Target: mean nearest-neighbour distance of Se (P3_221) equal to 2.461 Å, within 0.001 Å. The pressure needed is found from PBE+D3(BJ) calculations in ABINIT 10.8.3. Calculations can be carried out at 0, 1.5, 3, 4.5 and 6 GPa and at no other settings.

At 4.5 GPa, 2.470 Å is obtained.

The value is above the target. A second run at 1.5 GPa is made to find the direction and gives 2.459 Å.

The target lies between the results at 1.5 GPa and 4.5 GPa, so 3 GPa is taken next. It gives 2.466 Å.

The target of 2.461 Å is bracketed by the results for 1.5 GPa and 3 GPa, and these settings are neighbours, but both results are outside the tolerance. The search therefore ends without a setting. The closest result is 2.459 Å, obtained with 1.5 GPa. A straight line between the two results gives about 1.9 GPa.